**Selecting among crystals of space group Cmc2_1 by their band gap**

Our target is a band gap of 6.0 eV, within 0.1 eV, among 13 crystals of space group Cmc2_1. Candidates are calculated one at a time with r2SCAN in VASP 6.6.1. Structural relaxation was carried out separately, with PBEsol, ahead of these calculations.

The mean atomic mass of each candidate is already available, as the following table shows.

| candidate | mean atomic mass (u) |
|---|---|
| Cu2SiO3 | 33.86 |
| ZrGeTe4 | 112.38 |
| Na2GeO3 | 27.77 |
| NbSbO5 | 42.09 |
| Sr2YInSe5 | 85.98 |
| La2SeSO2 | 70.14 |
| MnS | 43.50 |
| Ca2YInSe5 | 75.42 |
| Si2P2O | 26.82 |
| MoCS | 46.67 |
| Ta2NbN5 | 65.61 |
| Ba2YInSe5 | 97.03 |
| Li2SiO3 | 14.99 |

In earlier results for crystals of space group Cmc2_1, candidates with a higher mean atomic mass mostly had a smaller band gap, so we let the mean atomic mass steer the search.

We begin with La2SeSO2, whose band gap comes out at 1.2 eV. To bring the result up, we pick a crystal with a lower mean atomic mass, namely Li2SiO3 (14.99 u), and obtain 6.0 eV. The result falls within the tolerance, so this is the crystal the search was after.